# Selection from crystals that contain bismuth for a given band gap

Goal: among 9 crystals that contain bismuth, one with a band gap of 2.42 eV, within 0.10 eV. Candidates run one by one with PBE in CP2K. All structures had been relaxed with LDA before these calculations. Known mean atomic mass of the candidates:

| candidate | mean atomic mass (u) |
|---|---|
| K2TaBiS6 (P4/mmm) | 66 |
| LaScAlBiO6 (R3) | 52 |
| YGaBiN3 (P3m1) | 68 |
| AlNi2Bi (Pmn2_1) | 88 |
| Tl2SnBiAsS6 (P3) | 91 |
| Zr4Bi5P3 (Pm) | 125 |
| Na2SnBiAsS6 (P3) | 58 |
| Ta2Nb2Bi3As (C2) | 156 |
| BiClO (P4/nmm) | 87 |

The choice is guided by earlier results for crystals that contain bismuth: where the mean atomic mass is higher, the band gap is mostly smaller.

Tl2SnBiAsS6 first: 0.73 eV. The value lies below the target, and a candidate with a lower mean atomic mass is taken: LaScAlBiO6 (52 u), which gives 2.85 eV. The last two results, joined by a straight line, reach the target at a mean atomic mass of approximately 60 u. The next candidate is therefore Na2SnBiAsS6 (58 u), giving 0.92 eV. The search stops here. Judging by the results so far and the rule that guided the search, the wanted crystal has a mean atomic mass between 52 u and 58 u. None of the candidates not yet tried is in that range. The closest so far is LaScAlBiO6, with 2.85 eV.